Tuning the density of TaVO5 (Pm) through the pressure

The aim is to find the pressure at which the density of TaVO5 (Pm) reaches 6.09 g/cm³, within 0.02 g/cm³. Calculations with PBE in SIESTA 5.4.2 are used to answer this. Runs can be performed at 0, 1.5, 3, 4.5 and 6 GPa, and at no settings in between.

A first calculation at 0 GPa returns 5.83 g/cm³.

At this point the result is too low. It is known that pressure raises the density. This points the search toward 1.5 GPa, where the value is 5.93 g/cm³.

A straight line through the last two runs reaches the target at about 3.9 GPa. The nearest available setting is 4.5 GPa, which gives 6.16 g/cm³.

According to a straight line through the previous two runs, the target lies at about 3.6 GPa. At 3 GPa, the setting closest to this, the calculation gives 6.05 g/cm³.

Both neighbouring settings, 3 GPa and 4.5 GPa, miss the tolerance, although the target of 6.09 g/cm³ lies between their results. The search therefore reports 3 GPa as the closest, with 6.05 g/cm³. Interpolating linearly between the two results gives an estimate of about 3.5 GPa.

For reference, the runs described so far are listed below in the order of calculation.

```
pressure (GPa)  density (g/cm³)
0                          5.83
1.5                        5.93
4.5                        6.16
3                          6.05
```